**Finding the biaxial strain in the (001) plane that gives Ge2TeS (Cm) a target strain normal to the plane**

The target is a strain normal to the plane of 0.86 % for Ge2TeS (Cm), within 0.20 %. We calculate with SevenNet-0 in SevenNet to locate the biaxial strain in the (001) plane that gives it. Runs are available at -2, -1, +1 and +2 % and at no other setting.

A first calculation at -2 % gives 1.87 %.

The value so far is too high. Since a crystal that is stretched in a plane usually gets thinner across it, the search moves to -1 %, which gives 0.87 %. This is within the tolerance, so the search ends.